Question: at which share of Si replaced by Ge does the density of Ni2PdPtSi4 (Pm) reach 8.779 g/cm³, within 0.090 g/cm³? Answered by calculations with PBEsol in VASP. Available settings for the runs: 0, 25, 50, 75 and 100 %. No other values can be run.

The first calculation, at 75 %, yields 9.692 g/cm³. The value is above the target, and the direction is not yet known. Second run at 50 % gives 9.240 g/cm³. A linear estimate gives about 25 %. Run at 25 %, nearest possible: 8.804 g/cm³. The target was 8.779 g/cm³, and this result is within tolerance. Done.